### Adjusting biaxial strain in the (001) plane to reach a chosen volume per atom in Si3Ge (P-4m2)

The volume per atom of Si3Ge (P-4m2) should come to 20.304 Å³ (tolerance 0.030 Å³). The biaxial strain in the (001) plane is varied, and each setting is calculated with Tersoff in LAMMPS. We can set up runs at -2.4, -1.6, -0.8 and 0 % and at no other setting.

The first setting tried is 0 %, which gives 20.641 Å³. So far the value is too high. Known from physics: stretching a crystal usually gives it more volume. Next run uses -1.6 % and gives 20.292 Å³. Close enough to 20.304 Å³. Stopped after two runs. By interpolation, the 20.304 Å³ mark falls near -1.545 %.